The band gap of SiSe2 (CdI2 type) as a function of biaxial strain in the (0001) plane, with a search for a target value

I look for the biaxial strain in the (0001) plane at which the band gap of SiSe2 (CdI2 type) comes to 1.322 eV, within 0.005 eV, using M06-SX in VASP. All structures come from an earlier relaxation with HSE06+D3. I could only run the calculations at 0, +0.75, +1.5 and +2.25 %.

The first run, at 0 %, gives 1.286 eV. The first run uses the setting at one end of the range and gives a value that is too low. Only settings on one side remain, so +1.5 % comes next. It gives 1.357 eV. A linear estimate gives about +0.76 %. The nearest setting to that is +0.75 %, where the result is 1.321 eV. That is close enough to the target of 1.322 eV, and the search ends here.

Here is the complete set of runs, in the sequence in which I performed them.

| strain (%) | band gap (eV) |
|---|---|
| 0 | 1.286 |
| 1.5 | 1.357 |
| 0.75 | 1.321 |